The question is which of 11 crystals that contain silicon reaches an effective electron mass of 0.585 mₑ, to within 0.010 mₑ. Each candidate is calculated in turn using PBEsol in CP2K. The crystal structures had been relaxed with r2SCAN before these calculations. The table below lists the band gap of every candidate, taken from earlier calculations.

```
candidate          band gap (eV)
Si2GeSnO8 (Imm2)             2.5
Si3Sn3N8 (P-6)               1.7
Rb4SiO4 (P-1)                2.6
SiGeSn2O8 (Cmmm)             1.3
HfSiGeSnO8 (Cmm2)            2.0
Zr3Si3N8 (P-6)               2.0
Si2SnN4 (Imma)               1.8
CdCu2SiSeS3 (Cm)             0.7
SiGeO4 (Cmmm)                3.0
Mg2SiGeO6 (Cc)               3.6
Si4GeSnO12 (C2)              3.9
```

The choice was guided by earlier results for crystals that contain silicon, among which those with a larger band gap mostly also have a larger effective electron mass.

The first calculation, for Mg2SiGeO6, gives 0.426 mₑ. Too low, so a crystal with a larger band gap is tried: Si4GeSnO12, at 3.9 eV, which gives 0.589 mₑ. This crystal is therefore the one the search was looking for.